Target effective electron mass for CaCl2 (rutile), varying the pressure

This search looks for the pressure that brings the effective electron mass of CaCl2 (rutile) to 0.855 mₑ, within 0.006 mₑ, using r2SCAN in GPAW. Runs are possible only at 0, 1.5, 3 and 6 GPa.

The first run, at 0 GPa, gives 0.920 mₑ. 3 GPa comes next, because the first run, made at an extreme setting, gave too high a value and left settings on one side only. Result: 0.853 mₑ. This is within the tolerance, so the search ends. Between the runs, exactly 0.855 mₑ corresponds to about 2.91 GPa.